**TiTa2NbO8 (Immm): choosing the pressure to reach a target volume per atom**

Using r2SCAN in VASP 6.6.1, we look for the pressure at which the volume per atom of TiTa2NbO8 (Immm) equals 11.338 Å³ to within 0.010 Å³. We can run the calculation at 0, 2, 4 and 6 GPa, and at no other setting.

The first run, at 6 GPa, gives 11.250 Å³. The result so far is too low, and pressure lowers the volume per atom. On that basis the search continues with 2 GPa, which returns 11.422 Å³. A linear estimate from the last two runs puts the target near 4.0 GPa. We run at 4 GPa, the closest setting available, and get 11.334 Å³. With this result inside the tolerance, the search is complete. It took three runs in total.

All runs from this section are summarised below, listed in the order in which they were done.

| pressure (GPa) | volume per atom (Å³) |
|---|---|
| 6 | 11.250 |
| 2 | 11.422 |
| 4 | 11.334 |